The task is to find the biaxial strain in the (0001) plane at which GaS (R-3m) has a minimum direct gap of 0.82 eV, to within 0.06 eV, using calculations with PBE in FLEUR. The structures entering these calculations come from an earlier relaxation with PBE+D3(BJ). The calculations in this exercise can only be run at the following settings: -2.4, -1.2, 0, +1.2 and +2.4 %.

The first calculation, at 0 %, yields 1.42 eV.

The value lies above the target. Since one run does not show the direction, we try +2.4 % next, which gives 0.85 eV. That is close enough to the target of 0.82 eV, and the search stops after two runs.